Calculations with PBEsol in Quantum ESPRESSO 7.5 were run to find the pressure that brings the maximum atomic spin moment of LaCrAsO (P4/nmm) to 1.98 μB, within 0.01 μB. Only the following settings are available for the runs: 0, 1.5, 3, 4.5 and 6 GPa.

At 3 GPa, the first run gives 2.02 μB. This is above the target, and one run does not show which way to go, so a second run is made at 1.5 GPa. It gives 2.05 μB. A straight line through the last two runs reaches the target at about 5.0 GPa. The nearest available setting is 4.5 GPa, which gives 1.98 μB. That is close enough to 1.98 μB, so the search stops after three runs.